## Selecting a crystal by substitution energy from gallium-doped crystals

Which of 12 gallium-doped crystals has a substitution energy of 3.60 eV, within 0.20 eV? We calculate the substitution energy for one candidate at a time with r2SCAN in the unnamed code.

The table below collects the change in volume per atom of the candidates from earlier calculations.

```
candidate   crystal structure                      defect  change in volume (%)
ThLaPt4Si4               Cmmm  Ga-doped, cell of 30 atoms                  1.17
VSiC2                    P3m1  Ga-doped, cell of 48 atoms                  0.73
In                     I4/mmm  Ga-doped, cell of 32 atoms                 −0.91
WSi2                   I4/mmm  Ga-doped, cell of 27 atoms                  1.46
ScB2                   P6/mmm  Ga-doped, cell of 24 atoms                  4.90
MoN                  P6_3/mmc  Ga-doped, cell of 32 atoms                  0.50
FeCo3B4                    Pm  Ga-doped, cell of 32 atoms                  1.73
TaNb3Al12                P2/m  Ga-doped, cell of 32 atoms                  0.01
Cu                        fcc  Ga-doped, cell of 27 atoms                  0.81
MgSiO3                    R-3  Ga-doped, cell of 40 atoms                  1.97
TaSi4C5                  P3m1  Ga-doped, cell of 40 atoms                 −0.92
PbO2                     Pnma  Ga-doped, cell of 24 atoms                 −1.51
```

The search draws on earlier results for gallium-doped crystals, which show that a larger change in volume per atom mostly comes with a higher substitution energy.

First, we calculate Ga-doped ThLaPt4Si4 and obtain 0.11 eV. To bring the result up toward the target, we choose a larger change in volume per atom: Ga-doped MgSiO3 with 1.97 %, giving 5.21 eV. The last two results suggest, by a linear estimate, a change in volume per atom of about 1.72 %, so the next candidate is Ga-doped FeCo3B4 (1.73 %). Its result is 2.28 eV. This concludes the search with no crystal found. The data collected so far, together with the rule that steers the search, require change in volume per atom between 1.73 % and 1.97 % for a crystal at 3.60 eV. None of the remaining candidates meets this condition. The closest case is that of Ga-doped FeCo3B4, at 2.28 eV, and the search stops after three runs.